### Searching over biaxial strain in the (001) plane for a target strain normal to the plane in GaAl3N4 (Cm)

The aim here is to find the biaxial strain in the (001) plane that gives GaAl3N4 (Cm) a strain normal to the plane of 0.67 %, within 0.07 %. I ran the calculations with PBE+D3 in CP2K. The available settings are -1, -0.5, +0.5 and +1 %. No runs are possible between or beyond these values.

The first run, at +0.5 %, gave -0.33 %.
The current value is too low. A crystal that is stretched in a plane usually gets thinner across it, so I chose -0.5 % as the next setting. It gave 0.34 %.
The last two runs put the target at about -0.99 % on a straight line. At -1 %, the nearest available setting, I got 0.68 %.
Since this lies within the tolerance, no further runs were needed. The search took three runs in total.